At which biaxial strain in the (001) plane does the mean nearest-neighbour distance of Fe (bcc) come to 2.462 Å, within 0.002 Å? Calculations with PBE, run in VASP 6.6.1, are used to settle this. Calculations are limited to a fixed set of settings, namely -3, -1.5, 0, +1.5 and +3 %.

The first run, at +3 %, gives 2.477 Å.

The value obtained so far is too high. Because stretching a crystal usually moves its atoms apart, the search moves to 0 %, which gives 2.450 Å.

The linear estimate from the last two runs is about +1.3 %. Taking the nearest available setting, +1.5 %, the calculation gives 2.463 Å.

This meets the target within the allowed tolerance, and the search ends with three runs in total.